For FeCo2Ni (Cmmm), the biaxial strain in the (001) plane is sought that gives a density of 8.67 g/cm³, with a tolerance of 0.01 g/cm³. All runs use MACE-MPA-0 in MACE 0.3.16. Only the settings -1.5, -1, -0.5 and 0 % are available for the calculations.

Run 1, at 0 %, gives 8.62 g/cm³.

At this stage the result is too low, and stretching a crystal usually lowers its density. Setting -0.5 % is therefore run next. It gives 8.67 g/cm³. This is within the tolerance, and the search ends.